The aim is to find, among 13 crystals that contain scandium, one with a formation energy of −1.2768 eV/atom to within 0.0600 eV/atom. Candidates are calculated one after another using PBEsol in GPAW 26.7.0.

For each candidate, the mean nearest-neighbour distance is known from earlier calculations and is given here.

```
candidate     structure  mean nearest-neighbour distance (Å)
ScZnAu6          P4/mmm                                2.882
Sc2V2CuPd        P4/mmm                                2.722
Sc2InN3            C2/m                                2.231
ScHfTi2Si4           Pm                                2.513
ScH2F            P4/mmm                                1.952
Mg2ScCuS4         I-42m                                2.362
Sc2V2CuPt        P4/mmm                                2.715
ScZrHf3AlN2        P3m1                                2.441
ScInSe3        P6_3/mmc                                2.643
Sc3Cu        Cu3Au type                                3.024
Sc5Al3N8           P3m1                                2.041
ScBN2                R3                                1.609
ScAl3N4           Pm-3m                                2.095
```

Previous results show a trend within crystals that contain scandium: a larger mean nearest-neighbour distance mostly goes with a higher formation energy. The search uses this to choose.

The search starts with ScInSe3, whose formation energy is found to be −0.9476 eV/atom.

Since the result exceeds the target, the next candidate is ScZrHf3AlN2, with a smaller mean nearest-neighbour distance of 2.441 Å. Its result is −1.0631 eV/atom.

A straight line through the last two results places the target at a mean nearest-neighbour distance of about 2.067 Å. Of the remaining candidates, Sc5Al3N8 comes closest (2.041 Å), and it gives −1.6330 eV/atom.

A linear estimate puts the target at a mean nearest-neighbour distance of about 2.291 Å. Of the remaining crystals, Sc2InN3 is nearest, at 2.231 Å, and it yields −1.2937 eV/atom.

This crystal is therefore the one sought, and the search ends.